Adjusting biaxial strain in the (111) plane to obtain a given density for CoNi3Si8 (Pm-3m)

At which biaxial strain in the (111) plane does the density of CoNi3Si8 (Pm-3m) come to 4.863 g/cm³, within 0.005 g/cm³? I settle this with PBE calculations in VASP. The set of settings I can compute is fixed to -1.5, -1, -0.5 and 0 %, and no other setting can be checked.

At 0 %, the first calculation yields 4.828 g/cm³. So far the value is too low. It is known that stretching a crystal usually lowers its density. I therefore choose -1 % as the next setting and obtain 4.896 g/cm³. A straight line through the last two runs reaches the target at about -0.51 %. The nearest available setting is -0.5 %, which gives 4.862 g/cm³. With this the target is met, and I close the search after three runs.